The task is to find which of 9 crystals of 5 elements comes to a formation energy of -2.129 eV/atom, allowing 0.070 eV/atom. The candidates are calculated with PBEsol in GPAW, one at a time. Before the search starts, the mean atomic mass of each candidate is known. The values are given below.

| candidate | mean atomic mass (u) |
|---|---|
| ZrHfTiSiS8 (I-4) | 50.2 |
| Ta2BiPS4O4 (Cm) | 66.2 |
| CoPt4Ru2Si2Ge2 (P3m1) | 113.0 |
| HfVIrWO8 (Pmmm) | 61.1 |
| LaScFeBiO6 (R3) | 54.5 |
| Cd2Pb2TeSe2S (P4/mmm) | 119.6 |
| BaSrNiSbO6 (F-43m) | 50.1 |
| MgCd4HgSe3S3 (Cm) | 84.0 |
| ZnHgSnSe3S (P1) | 93.4 |

Previous results for crystals of 5 elements indicate that the formation energy is mostly higher where the mean atomic mass is higher. This relation guided the search.

Starting with LaScFeBiO6, the formation energy comes out as -2.389 eV/atom.

Since the result is below the target, a crystal with a higher mean atomic mass is chosen next. This is HfVIrWO8, whose mean atomic mass is 61.1 u, and it gives -2.086 eV/atom.

This result is close enough to the target of -2.129 eV/atom, so the search ends with this crystal after two runs.